For TaSiC2 (P3m1), the aim is to find the biaxial strain in the (0001) plane at which the volume per atom becomes 12.50 Å³, within 0.02 Å³. This was done with PBE, using VASP. Keep in mind that we can run it at -1, -0.5, 0, +0.5 and +1 %, and at no other setting.

The first run, at 0 %, gave 12.41 Å³. The value so far is too low. Since stretching a crystal usually gives it more volume, the next setting belongs on the side that corrects this, so I tried +0.5 %, which gives 12.50 Å³. That meets the target within the tolerance, so there was no need to go further. In all, the search used two runs.